For TiWSi2 (Pmm2), the Fermi velocity depends on the biaxial strain in the (001) plane. Using r2SCAN in GPAW 26.7.0, we search for the biaxial strain in the (001) plane that gives 6.41 ×10⁵ m/s, within 0.01 ×10⁵ m/s. Consider only -1, 0, +1 and +2 %, since runs at any other setting are not possible here.

We begin at -1 % and obtain 6.28 ×10⁵ m/s. The first value is too low, and it was obtained at an end of the range. Only one direction is left. Setting 0 % gives 6.41 ×10⁵ m/s. Since this agrees with the target 6.41 ×10⁵ m/s within the tolerance, the search stops here.